Our goal is a volume per atom of 26.145 Å³ for YCuTe2 (P3m1), within 0.050 Å³, and the setting we can change is the biaxial strain in the (10-10) plane. We find it by running LDA calculations in CP2K 2026.2. We cannot choose any setting we like here. The only ones we can run are -1.2, 0, +1.2 and +2.4 %.

To start, we run the calculation at +1.2 %. It gives 26.885 Å³. At this point the result is too high. Here a basic fact helps us: stretching a crystal usually gives it more volume. Following it, we choose 0 % for the next run and obtain 26.526 Å³.

The last two runs define a straight line, and that line reaches the target near -1.3 %. The closest setting on offer is -1.2 %. It gives 26.163 Å³. This is within the tolerance, so we stop. In total the search needed three runs.